## Finding the share of P replaced by Sb that gives GaP (wurtzite) a target volume per atom

Problem: find the share of P replaced by Sb for which the volume per atom of GaP (wurtzite) is 27.53 Å³, within 0.40 Å³. Method: calculations with HSE06, carried out in VASP. Runs are possible at 0, 25, 50, 87.5 and 100 % and at no other setting.

The first run, at 25 %, gives 22.23 Å³. The value lies below the target, but from one run we cannot tell which way to move. A run at 50 % gives 24.29 Å³. A linear estimate based on the last two runs gives about 89 %. Running at the nearest setting, 87.5 %, yields 27.67 Å³. This meets the target of 27.53 Å³ within the tolerance, and the search ends.

The runs described so far are summarised in the following table, in the order they were made.

```
share replaced (%)  volume per atom (Å³)
25                                 22.23
50                                 24.29
87.5                               27.67
```